Calculations with PBE in GPAW 26.7.0 are used to find the biaxial strain in the (0001) plane for which ZnAl (R-3m) attains a density of 4.75 g/cm³, to within 0.01 g/cm³. The settings considered here are restricted to 0, +1, +2 and +3 %.

Starting at +1 %, the calculation gives 4.80 g/cm³. It is known that stretching a crystal usually lowers its density. With the current value too high, the calculation was therefore repeated at +2 %, which yielded 4.75 g/cm³. This lies within the tolerance, and the search was concluded after two runs.